**Selecting among films that contain zirconium by minimum direct gap**

Here the aim is to find, among 10 films that contain zirconium, one with a minimum direct gap of 1.57 eV, within 0.07 eV. The calculations use PBEsol in VASP and cover one candidate at a time. The following table collects known values. It lists the mean nearest-neighbour distance of each candidate, as found in earlier calculations.

| candidate | crystal structure | film | mean nearest-neighbour distance (Å) |
|---|---|---|---|
| Zr3Sn3Te2S10(110) | – | 8 Å, Te at the surface | 2.48 |
| ZrSe2(100) | Pca2_1 | 10.0 Å | 2.58 |
| ZrGeO4(010) | Cmmm | 10.0 Å | 1.94 |
| ZrTiO4(001) | P2/c | 12.7 Å | 1.94 |
| ZrSiO4(100) | I4_1/amd | 9.9 Å | 1.72 |
| Sr2ZrHfN4(010) | C2/m | 8.3 Å | 2.24 |
| ZrNF(001) | P2_1/c | 7.9 Å | 2.05 |
| Zr3Si3S4O8(001) | – | 8 Å, S at the surface | 1.84 |
| BaZrS3(11-20) | P3m1 | 6.7 Å | 2.53 |
| Zr3Hf3Se4O8(001) | – | 8 Å, Se at the surface | 2.19 |

Earlier work on films that contain zirconium gives a rule. A larger mean nearest-neighbour distance mostly means a smaller minimum direct gap. The search follows this rule. ZrSiO4(100) is the first candidate. Its minimum direct gap is 4.41 eV. Since this is too high, Zr3Sn3Te2S10(110) is chosen next. Its mean nearest-neighbour distance, 2.48 Å, is larger. It gives 0.30 eV. On a straight line through the last two points, the target lies at a mean nearest-neighbour distance of about 2.25 Å. Sr2ZrHfN4(010), with 2.24 Å, is nearest among those left. Its result is 0.38 eV. This is too low. So the next candidate should have a smaller mean nearest-neighbour distance. It is ZrGeO4(010), with a mean nearest-neighbour distance of 1.94 Å. It gives 0.71 eV. The result is too low. The next candidate is Zr3Si3S4O8(001), with a smaller mean nearest-neighbour distance of 1.84 Å. It gives 1.58 eV. So this crystal meets the target of 1.57 eV. The search stops.